My aim was a crystal with a density of 8.102 g/cm³, within 0.200 g/cm³, chosen from 12 crystals of space group Fddd. I calculated each candidate's density in turn with PBE in VASP 6.6.1.

Here is the mean atomic mass of each candidate, known in advance:

| candidate | mean atomic mass (u) |
|---|---|
| NaC8 | 13.23 |
| LiAuO | 73.30 |
| K2Na2GeSe4 | 56.97 |
| NbSn2 | 110.11 |
| NbSi2 | 49.69 |
| K2Au2GeSe4 | 95.63 |
| K2Pd3Te4 | 100.87 |
| CaMn2O4 | 30.56 |
| RuB2 | 40.90 |
| Mn2HgO4 | 53.49 |
| Al2Ru | 51.68 |
| In2Ir | 140.62 |

Earlier results for crystals of space group Fddd show that those with a higher mean atomic mass mostly have a higher density, and I used this to guide my choice. I began with K2Pd3Te4 and got 5.347 g/cm³. Falling short of the target, I turned to a crystal with a higher mean atomic mass, In2Ir at 140.62 u. It gives 11.379 g/cm³. Drawing a straight line through the last two results, I expect the target near a mean atomic mass of 119.03 u. The closest candidate left is NbSn2, at 110.11 u, which gives 8.024 g/cm³. This crystal fits the target of 8.102 g/cm³, and I stopped there after three runs.